Here we want to know what strain along [001] under uniaxial stress brings the volume per atom of Ru3Mo (Imm2) to 13.765 Å³, within a tolerance of 0.010 Å³. Each step is a calculation with PBEsol using VASP. In this tutorial, the only settings we can run are -0.75, 0, +0.75 and +1.5 %.

Our first try is at 0 %, and it gives 13.785 Å³. So far the value is too high. Since stretching a crystal usually gives it more volume, the next setting should lie on the side this points to, so we try -0.75 %. It gives 13.737 Å³. Here no available setting hits the target. Between -0.75 % and 0 %, two neighbours, the results fall on either side of 13.765 Å³, and both miss the tolerance. The nearest result comes from 0 %: 13.785 Å³. A straight-line estimate puts the target at about -0.31 %.